Candidate by candidate, CHGNet 0.3.0 calculations in the chgnet package test 11 crystals that contain barium for a volume per atom within 0.500 Å³ of 14.375 Å³.

We already know the mean atomic mass for all candidates. Here are the values.

```
candidate	structure	mean atomic mass (u)
Ba2Fe2Se2Br2O	I4/mmm	80.0
Ba3Ti2SnO9	P4/mmm	51.4
BaMoO3	cubic perovskite	56.3
BaSrCuO3	Imm2	56.1
BaMnSbF	P4/nmm	83.3
Ba2TaRuO6	Fm-3m	65.3
BaPd5	P6/mmm	111.6
BaNi3O4	Cmmm	47.2
BaRu2As2	I4/mmm	97.9
Ba3PbO	Pm-3m	127.0
Ba2ZrTiO6	P4/mmm	51.0
```

Among crystals that contain barium, a higher mean atomic mass mostly goes with a larger volume per atom, according to earlier results. The search uses this to pick its next candidate. First up is BaMnSbF, yielding 25.959 Å³. Too high. We turn to Ba2ZrTiO6, whose mean atomic mass is lower at 51.0 u, and obtain 14.306 Å³. This is the crystal the search is after, found after two runs.